**Adjusting share of S replaced by Se to reach a target mean nearest-neighbour distance in PtSnS4 (single layer)**

This entry records a search for the share of S replaced by Se at which PtSnS4 (single layer) has a mean nearest-neighbour distance of 2.437 Å, to within 0.006 Å. All runs use PBE in GPAW 26.7.0. No settings other than 0, 37.5, 62.5, 75 and 100 % could be computed in this series.

The initial run at 62.5 % returned 2.500 Å. As the value is too high and the direction is not yet known, a second point was calculated at 37.5 %. The result was 2.478 Å. The result moved towards the target without reaching it. A run further on, at 0 %, gave 2.440 Å. This result falls within the accepted tolerance around the target of 2.437 Å. No further setting was tested.